This search aims to find the strain along [1-100] under uniaxial stress at which SnSeS (P3m1) attains a volume per atom of 24.12 Å³, to within 0.02 Å³, using PBE+D3(BJ) calculations in VASP 6.6.1. Because the runs could be performed only at -1.2, 0, +1.2 and +2.4 %, the search for the wanted value is restricted to these settings.

We begin at 0 %, which yields 24.02 Å³. The value so far was too low. Because stretching a crystal usually gives it more volume, the next run used +2.4 %, which gave 24.23 Å³.

Following a linear estimate of about +1.1 % from the last two runs, we take the closest available setting, +1.2 %, which gives 24.13 Å³. This lies within the tolerance, so the search ends here.